## Screening crystals of space group Pm-3m by transverse speed of sound

Which of the 12 crystals of space group Pm-3m reaches a transverse speed of sound of 2.31 km/s, within 0.08 km/s, follows from calculations with PET-OMat-S in UPET, run for one candidate at a time.

The candidates and their known mean atomic masses are as follows.

| candidate | mean atomic mass (u) |
|---|---|
| Sc3AlSi | 38.0 |
| Al4Te3S | 65.3 |
| HoY3N4 | 61.0 |
| La3AlGe | 103.3 |
| Hf3VN4 | 80.3 |
| MgZn3Se4 | 67.0 |
| CdNi3N | 60.5 |
| Y4PN3 | 53.6 |
| La4Se3S | 103.1 |
| ZnNi3C | 50.7 |
| Sc3InN | 52.7 |
| V4CN3 | 32.2 |

In earlier results for crystals of space group Pm-3m, the transverse speed of sound is mostly lower when the mean atomic mass is higher. The candidates are chosen with this in mind. The first candidate is CdNi3N. Its transverse speed of sound is 2.72 km/s. The result exceeds the target. The search moves to a higher mean atomic mass and takes MgZn3Se4 (67.0 u), which gives 2.56 km/s. The last two results, joined by a straight line, point to a mean atomic mass of about 77.2 u. Hf3VN4 (80.3 u) lies nearest and gives 3.49 km/s. Contrary to the rule of thumb, the value for Hf3VN4 lies further from the target, so other factors besides the mean atomic mass play a part. Since the value lies above the target, the search picks La3AlGe, whose mean atomic mass of 103.3 u is higher. It gives 2.30 km/s. This crystal is the one the search looks for, so the search stops here.